# Determination of the pressure that yields a prescribed mean nearest-neighbour distance in ZnO (wurtzite)

The aim is a mean nearest-neighbour distance of 1.931 Å for ZnO (wurtzite), with a tolerance of 0.002 Å. The required pressure is located by a series of r2SCAN calculations in VASP. The settings considered here are restricted to 0, 4, 8 and 12 GPa.

A first calculation at 8 GPa gives 1.943 Å. It is known that pressure usually brings the atoms closer together. With the current value too high, the calculation was therefore repeated at 12 GPa, which yielded 1.930 Å. With 1.930 Å at 12 GPa, the target is met within the tolerance. Interpolated between the calculated points, exactly 1.931 Å would be obtained at approximately 11.69 GPa.